## On the biaxial strain in the (001) plane required for a prescribed electronic permittivity of LiInO2 (I4_1/amd)

Calculations with PBEsol in VASP are used to find the biaxial strain in the (001) plane at which the electronic permittivity of LiInO2 (I4_1/amd) is 4.22, within 0.02. Calculations can be carried out only at -3, -1.5, 0, +1.5 and +3 %.

Starting at -1.5 %, the calculation returns 4.32.

As the result is too high and its dependence on the setting is not yet known, a second run follows at 0 %, which yields 4.41.

Linear estimation from the last two results places the target near -3.2 %. The closest setting available is -3 %, where the value is 4.23.

This value meets the target of 4.22 within the tolerance, and no further run is needed.